At what share of Mg replaced by Cd does the band gap of Mg2ZnO3 (P-3m1) reach 1.7 eV, to within 0.2 eV? This is answered with a series of PBE+D3(BJ) calculations in VASP. These calculations start from structures that had already been relaxed with PBEsol. Only the settings 0, 25, 50, 75 and 100 % are available for runs in this workflow.

The first run, at 100 %, gives 0.0 eV. With the first run at the limit of the range giving too low a value, the remaining settings all lie on one side of it. Of these, 50 % is taken next. The result is 1.1 eV.

Drawing a straight line through the two most recent points suggests about 23 %. The closest setting that can be used is 25 %, yielding 1.6 eV. That is within the tolerance of the target value, and no further runs are needed.